# Finding the share of S replaced by Se at which HfS2 (CdI2 type) reaches a given band gap

Search for the share of S replaced by Se that brings the band gap of HfS2 (CdI2 type) to 0.24 eV, within 0.02 eV, using LDA calculations in SIESTA. Before these runs the structures were relaxed with a different method, PBE+D3(BJ). Possible settings for the runs: 0, 12.5, 50, 75 and 100 % only.

Starting at 12.5 % gives 0.58 eV. That is above the target. With only one point the direction is unclear, so a second run at 75 %, giving 0.27 eV. Still short of the target after the last step, so further in the same direction, to 100 %. Result: 0.23 eV. This is close enough to 0.24 eV, so the search ends here, after three runs. By interpolation between the runs, the setting for exactly 0.24 eV is about 93.8 %.